Tuning the ionisation energy of Si (diamond) through the thickness of a hydrogen-capped film with (111) faces

Which thickness of a hydrogen-capped film with (111) faces gives Si (diamond) an ionisation energy of 5.08 eV? A result within 0.01 eV counts as a hit. Runs are made with r2SCAN in VASP 6.6.1. The structures used here come from an earlier relaxation with PBEsol. Only a fixed set of settings is available. These are 6.3, 9.4, 12.5 and 15.7 Å.

We begin with 12.5 Å. This gives 4.93 eV. We are below the target. With one run, the trend is unknown. The next run is at 9.4 Å and gives 4.98 eV. The step went in the right direction. It was not large enough. At 6.3 Å we get 5.08 eV. This value is close enough to the target. No further runs are needed.